In this exercise we ask at which shear strain between [110] and [001] the band gap of AlSb (zinc blende) reaches 1.73 eV, within 0.01 eV. We answer it with DSH calculations in VASP 6.6.1. Keep in mind that the geometries come from an earlier relaxation with HSE06. For this exercise, a calculation can be done at 0, +0.75, +1.5 and +2.25 %, but not in between or beyond these values.

At 0 %, the first calculation gives 1.86 eV.

We began at one end of the range and got a value above the target. The search can only continue in one direction now. Trying +1.5 % gives 1.79 eV.

A straight line through the last two runs reaches the target at about +2.79 %. The nearest available setting is +2.25 %, and it gives 1.74 eV.

That is close enough to the target of 1.73 eV, and we can stop.

The runs described above are summarised below, from first to last.

| strain (%) | band gap (eV) |
|---|---|
| 0 | 1.86 |
| 1.5 | 1.79 |
| 2.25 | 1.74 |